**Tuning the density of AlAgTe2 (P3m1) by share of Ag replaced by Li**

Using PBEsol in the unnamed plane-wave code, we looked for the share of Ag replaced by Li at which the density of AlAgTe2 (P3m1) comes to 5.2 g/cm³, allowing a deviation of 0.1 g/cm³. Calculations are available only at 0, 33.3, 66.7 and 100 %, so the answer is limited to these settings.

The first run, at 100 %, gives 4.6 g/cm³. With the first run at an extreme setting giving too low a value, there was only one way to go, and 33.3 % was run next, giving 5.7 g/cm³. The last two runs, joined by a straight line, suggest roughly 64 %, and the nearest setting we could use, 66.7 %, yields 5.1 g/cm³. This is within the tolerance, which ends the search after three runs.

For reference, the runs just described are summarised below in the order in which they were performed.

| share replaced (%) | density (g/cm³) |
|---|---|
| 100 | 4.6 |
| 33.3 | 5.7 |
| 66.7 | 5.1 |